**Setting the biaxial strain in the (010) plane to hit a target in-plane stress for Al4W (Cm)**

The in-plane stress of Al4W (Cm) should come to 1.98 GPa, within 0.20 GPa. I searched for the biaxial strain in the (010) plane that does this, using PBE in VASP. The calculations can only be done at -1, -0.5, +0.5 and +1 %, so those are the values to pick from.

I started at -0.5 %. That gave -1.33 GPa. The value is too low. From physics, more stretching needs more tensile stress. So the next run uses +1 %. The result is 2.47 GPa. The target lies between the results at -0.5 % and +1 %. So I tried +0.5 %, which lies between them. It gave 1.26 GPa. Between +0.5 % and +1 % there is no other setting. The target of 1.98 GPa is between their results, yet neither is within the tolerance. So I stop here. The closest is +1 %, at 2.47 GPa. Interpolating gives about +0.80 %.